Selecting among crystals of space group P3m1 by density

Calculations with PET-OMAD-S in UPET 0.3.1 are used to search 11 crystals of space group P3m1 for one with a density of 6.406 g/cm³, within 0.200 g/cm³. Only one candidate is calculated at a time.

The search is guided by the mean atomic mass, which is known for each candidate and given in the table below.

```
candidate  mean atomic mass (u)
NbSi3C4                      28
GaInAsN                      68
AlGa3P2N2                    41
Ti2NbCN2                     38
AlGa2As2P                    58
WSi3C4                       40
SiSnC2                       43
Zn6CdHgS8                    60
Zr2HfC2N                     66
NbW2CN2                      83
LaSc2BiO6                    53
```

Earlier results for crystals of space group P3m1 show that those with a higher mean atomic mass mostly have a higher density. This is used to guide the choice of the next candidate.

For Zr2HfC2N, taken first, the density comes out as 8.999 g/cm³. This is too high, so a crystal with a lower mean atomic mass is taken next: SiSnC2, whose mean atomic mass is 43 u. It gives 5.421 g/cm³. A straight line through the last two results puts the target at a mean atomic mass of about 49 u. Of the remaining candidates, LaSc2BiO6 comes nearest (53 u), and it gives 6.602 g/cm³. This result is within the tolerance of the target, so the search among the crystals is complete.